Search over biaxial strain in the (0001) plane for a target minimum direct gap of Al3InN4 (P6_3mc)

Task: find the biaxial strain in the (0001) plane at which Al3InN4 (P6_3mc) has a minimum direct gap of 3.83 eV (tolerance 0.02 eV). Calculations are run with HSE06@PBE in GPAW 26.7.0. Relaxation of the structures had been done with PBEsol in advance. No settings other than 0, +1, +2 and +3 % can be run.

Run 1, at 0 %: 3.90 eV. The first run was made at an end of the available range and gave a value that was too high, so only settings on one side remain. +1 % was run next and gave 3.83 eV. This is within the tolerance, and the search ends.